# Selection of crystals of 5 elements by Young's modulus

Among 11 crystals of 5 elements, one is sought whose Young's modulus equals 232.05 GPa, to within 7.00 GPa. Candidates are calculated one after another with MACE-MPA-0+D3(BJ), using MACE.

Earlier calculations provide the formation energy of each candidate, as listed in the following table.

| candidate | structure | formation energy (eV/atom) |
|---|---|---|
| HfSiGeSnO8 | Pm | -2.518 |
| LiInBi4Sb4Te14 | P2/m | -0.252 |
| Ga3In9Te2Se9S | P31m | -0.476 |
| TiSi2GeN4O2 | P1 | -1.483 |
| MgZnSiGeO6 | Cc | -2.403 |
| BaSrTiSnO6 | I-4 | -2.910 |
| Cd2Bi2BrClO4 | Pm | -1.389 |
| Zn2AlGaIn2O8 | R3m | -2.043 |
| Be2SiGeAsP3 | P1 | -0.289 |
| Zn2Cd2GeSnO8 | Pmm2 | -1.577 |
| ZrSiGePbO8 | I-4 | -2.340 |

In crystals of 5 elements, a higher formation energy has usually been associated with a lower Young's modulus. This observation, limited to crystals of 5 elements, guides the order in which candidates are examined.

Starting with Be2SiGeAsP3, the calculated Young's modulus amounts to 130.45 GPa. Since the value falls short of the target, the search turns to a crystal with a lower formation energy, namely TiSi2GeN4O2 (-1.483 eV/atom). The result is 110.44 GPa. The calculation for TiSi2GeN4O2 departs from the target rather than approaching it. This indicates that other factors besides the formation energy play a part. The search goes on. As the result is too low, BaSrTiSnO6 is chosen next, its formation energy of -2.910 eV/atom being lower. It produces 234.17 GPa. This crystal thus satisfies the condition of the search, which ends here.